Using PBEsol in VASP, we look for the pressure that gives MgZnSn2O6 (R3) a density of 6.455 g/cm³, within 0.010 g/cm³. Calculations are available only at the following settings: 0, 2, 4, 6 and 8 GPa.

Starting at 0 GPa, we find 6.161 g/cm³. The value so far is too low. Since pressure raises the density, the next setting lies on the side that corrects this, and it is 2 GPa. It gives 6.239 g/cm³. Drawing a straight line through the last two results, we expect the target at about 7.5 GPa. The closest setting we can use is 8 GPa. It gives 6.455 g/cm³. That is within the tolerance, and the search stops here.